# Finding a specified Young's modulus among crystals that contain carbon

The question is which of 11 crystals that contain carbon has a Young's modulus of 312.29 GPa, within 9.00 GPa. We calculate the Young's modulus for one candidate at a time, with PET-OMat-S in UPET. Previous calculations provide the formation energy of all candidates, and we summarise them in the table that follows.

```
candidate    structure  formation energy (eV/atom)
SnPb3C2         C222_1                      1.1863
Ta8Si7C          Fm-3m                     -0.0832
Hf2W2CN3         P-6m2                     -0.7242
SnC        zinc blende                      0.7453
Mn6ZnAgC2       P4/mmm                     -0.0135
Ti6CrSiC4        P-6m2                     -0.6853
ScTaC2        P6_3/mmc                     -0.5669
V3WSi2C2          P3m1                     -0.4334
SiGe8SnC2           Cm                      0.3411
Ge2Sn3C          I-4m2                      0.4461
VInC2           P6_3mc                      0.6397
```

Among crystals that contain carbon, a higher formation energy mostly goes with a lower Young's modulus, as earlier results show. We use this to choose which candidate to calculate.

Run 1: V3WSi2C2, which gives 298.27 GPa. Too low. The next candidate should have a lower formation energy, so we take ScTaC2, whose formation energy is -0.5669 eV/atom. Result: 306.04 GPa. That meets the target of 312.29 GPa, so the search stops with this crystal.